Al2SbP (R3m): density as a function of pressure

A search was made for the pressure that brought the density of Al2SbP (R3m) to 3.857 g/cm³, within 0.020 g/cm³, using calculations with PBEsol in VASP. Runs were possible only at the following settings: 0, 2, 4 and 8 GPa.

At 0 GPa, the initial calculation yielded 3.484 g/cm³.

The current value was too low, and because pressure raises the density, the search turned to the side this implied. At 2 GPa the result was 3.586 g/cm³.

A straight line through the last two results reached the target at about 7.3 GPa. The nearest available setting was 8 GPa, which gave 3.849 g/cm³.

As this was within the tolerance, the search stopped at that point.